At which biaxial strain in the (11-20) plane does the maximum zone-centre phonon frequency without LO shift of SiC (P3m1) come to 914 cm⁻¹, within 5 cm⁻¹? This is determined with PET-OMAD-S in UPET. Computations were restricted to -1.5, 0, +1.5 and +3 %.

The first run, at +1.5 %, gives 879 cm⁻¹. The value is too low. Since a single run gives no direction, a second run follows at -1.5 %, giving 941 cm⁻¹. From a straight line through the last two results, the target lies at about -0.2 %. We run at 0 %, the nearest setting available, and obtain 911 cm⁻¹. The target of 914 cm⁻¹ is thus met within tolerance, after three runs.